Using VASP with PBEsol, runs at several values of the share of Sn replaced by Ag are made until the lattice parameter b of In2AuSn2 (I4mm) is within 0.0050 Å of 4.5753 Å. Runs are available only at the following settings: 0, 25, 50 and 75 %.

The first run, at 75 %, gives 4.4357 Å. A first run at the edge of the range gave too low a value. There is nothing further out to try, so the search moves inward to 25 %, which yields 4.5885 Å. The target sits between what 25 % and 75 % give, so the run at 50 % comes next and yields 4.5749 Å. That is within the tolerance of the target, so the search ends after three runs in total.